At which pressure does the band gap of Si2GeN4 (Pm) come to 3.989 eV, within 0.020 eV? This is determined here with PBEsol calculations carried out in GPAW. For this question, the available settings are 0, 5, 10 and 15 GPa. Runs at any setting in between cannot be made.

As a starting point, a run at 0 GPa yields 3.553 eV. The search began at one of the two extreme settings, and the value obtained there was too low. This leaves only the settings on a single side as options, and 5 GPa was run next. It gave 3.761 eV.

A linear estimate from the last two points puts the target at roughly 10.5 GPa. The next run is therefore made at 10 GPa, the nearest available setting, and gives 3.926 eV. Since the target has not yet been reached but the direction is correct, the next calculation goes further, to 15 GPa, and gives 4.030 eV. Between the neighbouring settings 10 GPa and 15 GPa, the result passes through the target of 3.989 eV, but neither setting itself lies within the tolerance. A straight line between their results suggests the target would be reached at about 13.0 GPa. The closest actual result is that of 15 GPa, namely 4.030 eV.